Finding a crystal with a set formation energy among crystals of three elements

Among 13 crystals of three elements, one with a formation energy of -0.64 eV/atom is sought. The tolerance is 0.10 eV/atom. Candidates are calculated one after another with PET-MAD-S 1.6 in UPET. Each candidate appears below with its known mean atomic mass.

```
candidate  structure  mean atomic mass (u)
SrCa2F6        P-3m1                 31.31
InAu2Sb3        Imm2                145.67
ZrTi3Si4          Cc                 43.40
Hf3Si3N8        Imm2                 52.27
ZnSiP2         I-42d                 38.85
LiAgF2      P6_3/mmc                 38.20
Cd5TeS4         R-3m                 81.79
ZnPb2H6       I4/mmm                 53.98
Zn3SbP          Pmm2                 69.77
HfNF             P-1                 70.50
NaMgF3          Pnma                 20.86
Ga5Sb3P2         R3m                 77.58
In3Sb2As        Imm2                110.48
```

For crystals of three elements, earlier results link mean atomic mass and formation energy. A higher value of one mostly comes with a higher value of the other. The choice of candidates follows this.

1. Candidate 1 is SrCa2F6, with a formation energy of -4.26 eV/atom.
2. The result is too low. So the search turns to a higher mean atomic mass. The choice is In3Sb2As, at 110.48 u. Its result is -0.27 eV/atom.
3. This is above the target. The next crystal is Cd5TeS4, whose mean atomic mass of 81.79 u is lower. It gives -0.66 eV/atom.

The tolerance is met. The search ends after three runs.